Searching sheets that contain hafnium for a target work function

The task is to find which of 11 sheets that contain hafnium has a work function of 4.930 eV, within 0.030 eV. We calculate the work function for one candidate at a time with PBEsol in GPAW.

Here are the mean nearest-neighbour distances of the candidates, all from earlier calculations.

```
candidate,mean nearest-neighbour distance (Å)
Hf3Te3SeS2,2.647
Hf2TeSe2S,2.621
Hf2Sn2Se5S3,2.592
HfNbTe4,2.805
Zr2HfWSe8,2.597
ZrHfTeSe2S,2.625
HfNbSe4,2.607
HfTe2,2.861
HfTi2Se6,2.561
ZrHfSe10,2.545
HfNbS4,2.479
```

Within sheets that contain hafnium, earlier results link the two properties. Crystals with a larger mean nearest-neighbour distance mostly have a smaller work function, and we pick the next candidate with this in mind.

We start with HfNbTe4, which gives 4.586 eV. Since the result is too low, the next candidate should have a smaller mean nearest-neighbour distance. We take Hf3Te3SeS2 (2.647 Å) and get 4.883 eV. Fitting a straight line to the last two results gives a mean nearest-neighbour distance of about 2.622 Å. The best match left is Hf2TeSe2S (2.621 Å), which comes out at 4.911 eV. With this result, the crystal we were after has been found.